# Crystals of space group P6_3/mmc that contain oxygen: selection of a candidate by band gap

Which of 10 crystals of space group P6_3/mmc that contain oxygen has a band gap of 3.48 eV, to within 0.10 eV? To answer this, candidates are calculated one after another with PBE in SIESTA 5.4.2.

The candidates and their formation energy, as known from earlier calculations, are given in the table below.

| candidate | formation energy (eV/atom) |
|---|---|
| ScGaO3 | −2.72 |
| RbScO2 | −2.79 |
| NaNiO2 | −0.92 |
| LaAlO3 | −3.19 |
| LuYO3 | −3.56 |
| YAlO3 | −3.28 |
| YScO3 | −3.63 |
| YMnO3 | −2.82 |
| NiAgO2 | −0.66 |
| GaAuO2 | −1.14 |

For crystals of space group P6_3/mmc that contain oxygen, earlier results indicate that the band gap is mostly smaller where the formation energy is higher. This trend is used to choose the next candidate.

1. For NiAgO2, the first candidate, the band gap comes out as 0.00 eV.
2. The value is below the target. A lower formation energy is therefore sought, and LaAlO3 (−3.19 eV/atom) is calculated next, giving 3.21 eV.
3. The last two results, joined by a straight line, point to a formation energy of about −3.40 eV/atom. Calculation for the nearest remaining candidate, YAlO3 with −3.28 eV/atom, returns 3.55 eV.

The search among the crystals is therefore complete, with this crystal meeting the target of 3.48 eV.